This section asks one question. What biaxial strain in the (0001) plane gives MgScGaO4 (R3m) a band gap of 3.315 eV, within 0.010 eV? Runs with PBEsol in VASP settle it. The calculations can be done at -1.5, 0, +1.5 and +3 % only.

First, a run at +3 %. It gives 3.030 eV. The search started from an extreme setting. That run gave a value that was too low. All remaining settings therefore lie on one side. The next choice was 0 %, which gave 3.222 eV. Drawing a straight line through the last two results gives about -1.5 %. The run at -1.5 %, the nearest setting, yields 3.316 eV. The value falls within the tolerance. The search took three runs in all.